**Which strain along [110] under uniaxial stress gives ZnAlCd (P4mm) the volume per atom we want**

What strain along [110] under uniaxial stress puts the volume per atom of ZnAlCd (P4mm) at 18.18 Å³? Within 0.01 Å³ is good enough. We try settings one by one with PBE+D3(BJ) in VASP. We can't pick any setting we like. We can run at -3, -2, -1 and 0 %, and only there.

We start at 0 %. That gives 18.28 Å³. Our value is too high. Because stretching a crystal usually gives it more volume, the next step is -1 %. It gives 18.18 Å³. This one is within the tolerance. So we are finished. It took two runs.